Which crystal has a Young's modulus of 111 GPa, within 3 GPa? There are 13 crystals of space group P4/mmm that contain palladium to choose from. We calculate the Young's modulus for one at a time, with EAM in LAMMPS 22 Jul 2025. Earlier calculations give the mean nearest-neighbour distance of each candidate. They are listed below.

| candidate | mean nearest-neighbour distance (Å) |
|---|---|
| FeAgPd6 | 2.7046 |
| FeAuPd6 | 2.7134 |
| MgAuPd6 | 2.7662 |
| Fe2CoNi4Pd | 2.5160 |
| Fe2Pd9Pt | 2.7042 |
| Ni3Pd | 2.5059 |
| FePd6Pt | 2.7106 |
| AuPd | 2.8155 |
| Fe4Co3Pd | 2.4581 |
| CoNi2Pd | 2.5155 |
| NiAu2Pd | 2.7019 |
| TiFePd6 | 2.7167 |
| FePdPt2 | 2.6904 |

To choose, we look at earlier results for crystals of space group P4/mmm that contain palladium. There, a lower Young's modulus mostly goes with a larger mean nearest-neighbour distance.

For Fe4Co3Pd, the first candidate, we get 176 GPa.

The result lies above the target. So we turn to NiAu2Pd, which has a larger mean nearest-neighbour distance of 2.7019 Å. Its value is 109 GPa.

This crystal meets the target of 111 GPa. We stop after two runs.